For GeTe (single layer), the biaxial strain in its plane is varied until the band gap reaches 0.626 eV within 0.020 eV, with each run calculated by PBE+SOC in VASP 6.6.1. Before these calculations, the structures were relaxed with a different method, PBEsol. The choice is limited to -1, -0.5, 0, +0.5 and +1 %, because runs were possible only at these settings.

Starting at 0 % gives a value of 0.548 eV. This lies below the target. To find out which way to go, a second run is made at -0.5 %, and it gives 0.460 eV. A straight line through the last two runs reaches the target at about +0.44 %. The nearest available setting is +0.5 %, which gives 0.635 eV. The result lies close enough to 0.626 eV to count as a match, and the search stopped here.